Goal: find the strain along [11-20] under uniaxial stress at which the volume per atom of Ta5MoC3N3 (P3m1) is 10.48 Å³, give or take 0.01 Å³. The calculations are done with LDA in SIESTA. Runs can only be done at the following settings: -2, -1, 0, +1 and +2 %.

The first run, at 0 %, gives 10.37 Å³. Given that stretching a crystal usually gives it more volume, and with the last value too low, the search moves on to +1 %. That run gives 10.43 Å³. The last two runs, joined by a straight line, point to about +1.8 %. So we take +2 %, the closest available setting, which gives 10.48 Å³. The target of 10.48 Å³ is met within the tolerance, and the search ends here.